For BN (single layer), we want a mean nearest-neighbour distance of 1.4660 Å (within 0.0020 Å) and ask which biaxial strain in its plane gives it. Calculations with MACE-MPA-0 in MACE were used to find out. The calculations could be done at 0, +0.75, +1.5 and +3 % only.

At 0 %, the result is 1.4439 Å. So far the value is too low. We know that stretching a crystal usually moves its atoms apart, so the next step was +1.5 %, which gave 1.4655 Å. We stopped here, since this result is within the tolerance. In total the search took two runs.